Let's find which biaxial strain in the (0001) plane brings the density of AlN (wurtzite) to 3.14 g/cm³, within 0.01 g/cm³. The calculations use r2SCAN in VASP. The set of possible runs is limited to 0, +1.5, +3 and +4.5 %.

Our first setting is 0 %, and it gives 3.28 g/cm³. The current value is too high. It is known that stretching a crystal usually lowers its density. Following that, the next setting is +1.5 %, with a result of 3.21 g/cm³. Using a straight line through the two latest runs, we'd expect the target at about +3.0 %. We run the nearest setting, +3 %, and get 3.14 g/cm³. This result is within the tolerance, which ends the search.